Screening crystals that contain platinum for a target maximum zone-centre phonon frequency without LO shift

The aim here is to find which of 13 crystals that contain platinum has a maximum zone-centre phonon frequency without LO shift of 294.63 cm⁻¹ within 6.00 cm⁻¹, calculating the maximum zone-centre phonon frequency without LO shift with PET-OMat-S in UPET for one candidate at a time.

The following table gathers the mean nearest-neighbour distance of the candidates, taken from earlier calculations.

| candidate | mean nearest-neighbour distance (Å) |
|---|---|
| Ni3PtGe4 (Pm) | 2.3981 |
| PtAs (NiAs type) | 2.6452 |
| Ti2TaPtSi4 (Pmmm) | 2.5422 |
| Ni2PdPt (I4/mmm) | 2.6315 |
| NbPt2Mo5 (P-4m2) | 2.5860 |
| PdPtIr2Si4 (Pm) | 2.4237 |
| CoCu5AgPt (Pmm2) | 2.5577 |
| FeNi2Pt (P-3m1) | 2.5162 |
| ZrNiPt2Si4 (Pm) | 2.4390 |
| InPt5As (P4/mmm) | 2.6317 |
| Pd2Pt2SiGe (P-6m2) | 2.5745 |
| TiMnAlPt (F-43m) | 2.6114 |
| DyFePt4 (P-6m2) | 2.7217 |

Since earlier results for crystals that contain platinum mostly pair a larger mean nearest-neighbour distance with a lower maximum zone-centre phonon frequency without LO shift, candidates were chosen with this in mind. Starting with DyFePt4, the calculation yields 228.75 cm⁻¹. Since the result lies below the target, the next candidate has a smaller mean nearest-neighbour distance. It is InPt5As, at 2.6317 Å, and it gives 228.06 cm⁻¹. Against the expected trend, the result for InPt5As lies further from the target, a sign that more than the mean nearest-neighbour distance matters. The search proceeds. As the result falls short of the target, Ti2TaPtSi4, with a smaller mean nearest-neighbour distance of 2.5422 Å, is calculated next and gives 384.03 cm⁻¹. Drawing a straight line through the last two points gives a mean nearest-neighbour distance of roughly 2.5935 Å for the target, and the nearest remaining candidate, NbPt2Mo5 (2.5860 Å), yields 296.65 cm⁻¹. This crystal meets the target within the tolerance and ends the search.